One at a time, 8 crystals of space group I-4 are examined with LDA in Quantum ESPRESSO to find a crystal whose minimum direct gap comes to 1.15 eV, within 0.20 eV. Relaxation of the crystal structures preceded these calculations and was carried out with PBEsol.

Each candidate's mean atomic mass is known from the outset and appears in the table below.

| candidate | mean atomic mass (u) |
|---|---|
| Li2ZnSiS4 | 29 |
| AlGaCu2Se4 | 67 |
| AlAsO4 | 28 |
| Sc2AlGaN4 | 30 |
| YGaCu2S4 | 52 |
| LiSiBO4 | 16 |
| BeSO4 | 18 |
| ZnCu2SiS4 | 44 |

Earlier results for crystals of space group I-4 show that those with a higher mean atomic mass mostly have a smaller minimum direct gap, and this guides the choice among the candidates.

Calculated first, AlGaCu2Se4 has a minimum direct gap of 0.41 eV. Since the value is too low, the next candidate should have a lower mean atomic mass. YGaCu2S4, with 52 u, gives 1.28 eV. The search is complete: YGaCu2S4 gives 1.28 eV, close enough to 1.15 eV. In total, two runs were needed.